Biaxial strain in the (0001) plane that gives MoN (NiAs type) the wanted Fermi velocity

This run series determines the biaxial strain in the (0001) plane at which the Fermi velocity of MoN (NiAs type) reaches 7.060 ×10⁵ m/s, within 0.004 ×10⁵ m/s. Each run is an LDA calculation in CP2K. Structure relaxation was done in a separate step with PBEsol. Calculations are restricted to the settings -0.5, 0, +0.5 and +1 %.

The starting setting is +1 %. The calculated value there is 6.979 ×10⁵ m/s.
With +0.5 %, the second run gives 7.020 ×10⁵ m/s. It is chosen because the first run, made at the end of the range, gave a value that is too low. Only one side of the range was left to search.
A straight line through the last two runs reaches the target at about +0.01 %. The nearest available setting is 0 %. The run at 0 % gives 7.044 ×10⁵ m/s.
A linear estimate from the last two runs puts the target near −0.33 %. The closest setting that can be used is −0.5 %. It gives 7.061 ×10⁵ m/s.
This value lies within the tolerance. The search is complete after four runs.